To find the biaxial strain in the (010) plane for which the density of TaNbP2 (C2) is 8.743 g/cm³ (within 0.009 g/cm³), I ran a series of PET-OMat-S calculations in UPET 0.3.1. Only -1, -0.5, 0, +0.5 and +1 % can be used as settings.

A first run at 0 % results in 8.692 g/cm³.
At this point the result was too low. It is known that stretching a crystal usually lowers its density, so the next run used −0.5 % and gave 8.741 g/cm³.
That is close enough to the target of 8.743 g/cm³, and no further runs were needed.